The search covers 9 crystals that contain scandium, with a target longitudinal speed of sound of 7.3 km/s and a tolerance of 0.1 km/s. The longitudinal speed of sound of one candidate at a time is calculated with PET-OMat-S+D3(BJ) in UPET 0.3.1.

Known values of mean atomic mass for all candidates are given below.

```
candidate         mean atomic mass (u)
YScAlInN4 (P2/m)                 41.46
Y2Sc3N5 (R-3m)                   38.27
LaSc6InN8 (C2/m)                 39.72
YSc3InN5 (Cm)                    40.86
ScIn2N3 (Cmc2_1)                 52.77
Sc2AlInN4 (R-3m)                 35.97
YScN2 (R3m)                      40.47
Sc4CdAs4S (R3m)                  62.40
ScN (rock salt)                  29.48
```

Earlier results for crystals that contain scandium show that a higher mean atomic mass mostly comes with a lower longitudinal speed of sound. This trend guides the choice of candidates.

First, Y2Sc3N5 is calculated. Its longitudinal speed of sound is 8.5 km/s. This is above the target, so the next candidate has a higher mean atomic mass: YSc3InN5, with a mean atomic mass of 40.86 u. It gives 7.9 km/s. Linear estimation from the last two results places the target near a mean atomic mass of 43.45 u. The closest remaining candidate is YScAlInN4, at 41.46 u, which gives 7.5 km/s. The value lies above the target, so ScIn2N3, whose mean atomic mass is higher at 52.77 u, is calculated next. It gives 5.8 km/s. Outcome of the screening: no match. Expected range of mean atomic mass, from the results and the search rule: 41.46 u to 52.77 u. Untried candidates in that range: none. Closest computed value: 7.5 km/s, for YScAlInN4.